## Target lattice parameter c of CoCuAg (Imm2) and the corresponding pressure

A lattice parameter c of 8.3747 Å, within 0.0060 Å, was sought for CoCuAg (Imm2) by varying the pressure. All runs were performed with EAM in LAMMPS. Results can be obtained at 0, 1.5, 3 and 6 GPa, and at no other settings.

A first run was made at 0 GPa and gave 8.3868 Å. Because pressure usually shortens the lattice parameters, a value that is too high indicates on which side the next setting should lie. Accordingly, 1.5 GPa was tried, with a result of 8.3582 Å. The search was concluded without success. Neighbouring settings 0 GPa and 1.5 GPa give results on either side of 8.3747 Å, but outside the tolerance. A linear estimate puts the target at roughly 0.6 GPa, while the best available result is 8.3868 Å, for 0 GPa.